We want the minimum direct gap of WO3 (P6/mmm) at 2.84 eV, within 0.01 eV, and need the biaxial strain in the (0001) plane that gets us there. Method: HSE06@PBE, program: GPAW 26.7.0. Structures come from an earlier relaxation with PBEsol. The available settings are limited to 0, +0.5, +1 and +1.5 %, and the answer must be sought among these.

At +0.5 % the first run comes out at 2.92 eV. That is too high, and one run doesn't show which way to go, so we tried 0 % next. It gives 2.96 eV. From a straight line through the two latest results, the target should be near +1.50 %. At +1.5 %, the closest option, the result is 2.84 eV. Close enough to 2.84 eV, so we're done.